## Search over strain along [100] under uniaxial stress for a chosen band gap of AlGa2In3P6 (Cm)

The band gap of AlGa2In3P6 (Cm) depends on the strain along [100] under uniaxial stress, and r2SCAN+D3(BJ) runs in GPAW are used to find where it reaches 1.36 eV, within 0.01 eV. Before these calculations, all structures had been relaxed with r2SCAN. Runs are available only at the following settings: -1, 0, +1 and +2 %.

At 0 %, the first run yields 1.41 eV. The value is above the target, and the direction is not yet known. A second run is made at +2 %, giving 1.30 eV. Drawing a straight line through the last two results puts the target near +0.9 %. The next run uses +1 % and gives 1.36 eV. With this result inside the tolerance, the workflow finishes after three runs.

Each run mentioned so far is listed below, ordered by the time it was made.

```
strain (%)  band gap (eV)
0                    1.41
2                    1.30
1                    1.36
```